This search goes through 11 crystals that contain arsenic to find one with a bulk modulus of 186.3 GPa within 3.0 GPa. Candidates are calculated one by one using MACE-MPA-0 in MACE 0.3.16. From earlier calculations we already know the formation energy of every candidate. The values are collected here:

| candidate | formation energy (eV/atom) |
|---|---|
| Al2Ga3As2N3 (R3m) | −0.368 |
| AlIn2TlSbAs3 (Cm) | −0.153 |
| Ga3As2P (I-4m2) | −0.371 |
| In2AsP (Ima2) | −0.236 |
| AlGa2In3As4P2 (C222) | −0.310 |
| ZnBePb2As4 (I-42m) | −0.002 |
| Ga6In2SbAsP6 (Cm) | −0.303 |
| TaNbAsP (P3m1) | −0.751 |
| ScAlAs2 (Pnma) | −0.697 |
| Al3Ga2AsN6 (Cm) | −0.687 |
| Al2InAs3 (Cm) | −0.392 |

Earlier results for crystals that contain arsenic show that those with a higher formation energy mostly have a lower bulk modulus. We use this to guide the choice.

We start with Al2Ga3As2N3, which gives 92.6 GPa. We are below the target. The next crystal, TaNbAsP, has a lower formation energy (−0.751 eV/atom) and gives 184.4 GPa. This is the crystal we were looking for, so the search stops here.